Calculations with PBE in VASP 6.6.1 are used to find at which thickness of a film with (010) faces the density of states near the Fermi level of WMo (Cmmm) comes to 1.06 states/eV per atom, within 0.02 states/eV per atom. Calculations can be done at 4.5, 9, 13.5 and 18 Å only.

The first run, at 13.5 Å, gives 0.68 states/eV per atom.

The value is below the target. To find the direction, we run at 18 Å and get 0.66 states/eV per atom.

Wrong direction. The next setting is 9 Å, on the other side, which gives 0.83 states/eV per atom.

The step helped but was not enough. A run further on, at 4.5 Å, gives 1.06 states/eV per atom.

That is close enough to 1.06 states/eV per atom. No further runs are needed.